Candidates: 11 crystals that contain boron. Target formation energy: −0.7011 eV/atom, within 0.0400 eV/atom. Method: r2SCAN+D3(BJ) in VASP, one candidate at a time. The mean atomic mass of all candidates is already at hand:

\begin{tabular}{lrr}
\hline
candidate & structure & mean atomic mass (u) \\
\hline
AlB4Sb2N3 & Cm & 36 \\
ScB7P8 & Pmm2 & 23 \\
B4PN3 & R-3m & 15 \\
AlB5N6 & P-62m & 14 \\
ScB7N8 & P-6m2 & 15 \\
Al2B2P3N & Fmm2 & 23 \\
AlB5N6 & P-6m2 & 14 \\
B2PN & P3m1 & 17 \\
ScB5N6 & P3m1 & 15 \\
Al4B4AsN7 & Pmm2 & 20 \\
AlB7P8 & Fmm2 & 22 \\
\hline
\end{tabular}

For crystals that contain boron, mean atomic mass and formation energy tend to rise together. Earlier results show a higher mean atomic mass mostly paired with a higher formation energy. This steers the choice.

Candidate one is Al2B2P3N. Result: −0.4023 eV/atom. That is too high. The next candidate has a lower mean atomic mass: Al4B4AsN7, at 20 u. It gives −0.6862 eV/atom. The result matches −0.7011 eV/atom. This crystal is the answer.